We look among 15 crystals of two elements for a band gap of 3.23 eV within 0.20 eV, calculating one candidate after another with PBE+D3 in PySCF. Before these calculations, the structures were relaxed using PBEsol. The mean atomic mass, already known, is listed for each candidate:

| candidate | mean atomic mass (u) |
|---|---|
| Li2Se (antifluorite) | 31 |
| AlAs (zinc blende) | 51 |
| SiO2 (P4_12_12) | 20 |
| GaN (wurtzite) | 42 |
| Si3N4 (P6_3/m) | 20 |
| GeO2 (rutile) | 35 |
| BaH2 (Pnma) | 46 |
| SnO2 (rutile) | 50 |
| CsBr (rock salt) | 106 |
| AlN (wurtzite) | 20 |
| BaTe (rock salt) | 132 |
| Si3N4 (Fd-3m) | 20 |
| SiO2 (P6_222) | 20 |
| Rb2Se (antifluorite) | 83 |
| InP (wurtzite) | 73 |

The choice is guided by earlier results for crystals of two elements: a higher mean atomic mass mostly means a smaller band gap.

Start with BaH2: 2.81 eV. Too low, hence GaN, with mean atomic mass 42 u, which is lower. It gives 1.92 eV. The result for GaN moved away from the target, against the rule of thumb, so mean atomic mass is not all that counts. The search continues. A crystal with a lower mean atomic mass was needed after this low value, and Si3N4 (P6_3/m), at 20 u, was calculated, giving 4.21 eV. A linear estimate places the target near a mean atomic mass of 29 u. Of the remaining candidates, Li2Se (31 u) is closest and yields 3.39 eV. The result meets 3.23 eV within the tolerance, and this crystal is the one looked for.